Target: a density of states near the Fermi level of 1.171 states/eV per atom for VHI (P6_3/mmc), within 0.009 states/eV per atom, set by pressure. Runs use AM05 in SIESTA. All calculations use structures relaxed earlier with PBE. Runs can be performed at 0, 2, 4 and 6 GPa and at no other setting.

The search begins at 0 GPa, giving 1.243 states/eV per atom. Since the first run, at an extreme setting, came out too high, only the settings on one side remain. Setting 4 GPa follows and gives 1.108 states/eV per atom. The last two runs, joined by a straight line, reach the target at about 2.1 GPa. The run at 2 GPa, the nearest setting, yields 1.168 states/eV per atom. With 1.168 states/eV per atom at 2 GPa, the target is reached after three runs.

The runs are given below in the sequence in which they were performed.

```
pressure (GPa)  DOS within 0.2 eV of the Fermi level (states/eV per atom)
0                                                                   1.243
4                                                                   1.108
2                                                                   1.168
```